A search among crystals that contain germanium for a prescribed minimum optical phonon frequency

Which of 9 crystals that contain germanium has a minimum optical phonon frequency of 68.1 cm⁻¹, within 4.0 cm⁻¹? The candidates are calculated one by one with HSE06 in the unnamed code. Earlier calculations provide the volume per atom for each candidate, as given in the following table.

```
candidate,structure,volume per atom (Å³)
SrCuGe3,I4mm,20.2
ZnGeP2,I-42d,20.1
TiGe,NiAs type,17.7
ZnGeSb2,I-42d,28.7
CuGePS,R3m,18.9
CrCo2Ge,Heusler,11.5
Cd2Ge2AsP3,C2,23.2
GeO2,rutile,9.3
ZnGeAs2,I-42d,22.8
```

For crystals that contain germanium, earlier results indicate that the minimum optical phonon frequency is mostly lower where the volume per atom is larger. The choice of the next candidate follows this.

1. Starting with SrCuGe3, the calculation gives a minimum optical phonon frequency of 93.6 cm⁻¹.
2. Since the value is too high, a candidate with a larger volume per atom follows, namely ZnGeAs2 with 22.8 Å³. The calculation gives 74.1 cm⁻¹.
3. A straight line through the last two results puts the target at a volume per atom of about 23.6 Å³. Cd2Ge2AsP3 comes nearest among those left, at 23.2 Å³. It gives 61.5 cm⁻¹.

The search ends here without a match. Taken together with the guiding rule, the results so far place the volume per atom of the wanted crystal between 22.8 Å³ and 23.2 Å³, yet none of the untried candidates falls in this interval. The closest result, obtained after three runs, was that of ZnGeAs2, at 74.1 cm⁻¹.